Searching among crystals that contain tin for a crystal with a chosen minimum direct gap

The aim is to find which of 10 crystals that contain tin has a minimum direct gap of 2.14 eV, within 0.20 eV, calculating one candidate at a time with rVV10 in VASP 6.6.1. The crystal structures used here had been relaxed beforehand with r2SCAN. For all candidates the mean atomic mass is known in advance, as the table shows.

| candidate | mean atomic mass (u) |
|---|---|
| HfSnO4 (P2_1/c) | 60.20 |
| Si3Sn (Pmn2_1) | 50.74 |
| Mg2SnO4 (Imma) | 33.05 |
| Cd2SnO4 (Imma) | 58.22 |
| TiSn3S8 (R-3m) | 55.04 |
| ZrSnO3 (P4mm) | 51.59 |
| Sr2ZrSnO6 (Fm-3m) | 48.12 |
| Sr2TiSnO6 (Fm-3m) | 43.78 |
| Ba2SnPbO6 (I4/m) | 69.66 |
| Sr2ZrSnO6 (I4/m) | 48.12 |

Guiding the choice is a rule from earlier results for crystals that contain tin: as mean atomic mass rises, minimum direct gap mostly falls.

For the first candidate, Sr2TiSnO6, the minimum direct gap comes out at 3.10 eV.

Since the result is too high, ZrSnO3 is chosen next for its higher mean atomic mass of 51.59 u, and it gives 2.12 eV.

That matches 2.14 eV closely enough, so the search stops after two runs.